Locating the biaxial strain in the (0001) plane at which BaNa2MgP2O8 (P-3) attains a given maximum zone-centre phonon frequency without LO shift

We seek the biaxial strain in the (0001) plane at which the maximum zone-centre phonon frequency without LO shift of BaNa2MgP2O8 (P-3) equals 1071.57 cm⁻¹ to within 0.50 cm⁻¹. The calculations use PBE as implemented in VASP. Runs are limited to -2.25, -1.5, -0.75 and 0 %, and no intermediate settings are available.

A first calculation is made at 0 % and gives 1068.89 cm⁻¹.

A value that is too low at the outermost setting leaves only one direction for the search. The next run therefore used −0.75 %, and the value obtained was 1071.53 cm⁻¹.

The deviation from the target is now within the tolerance. In all, two runs were made.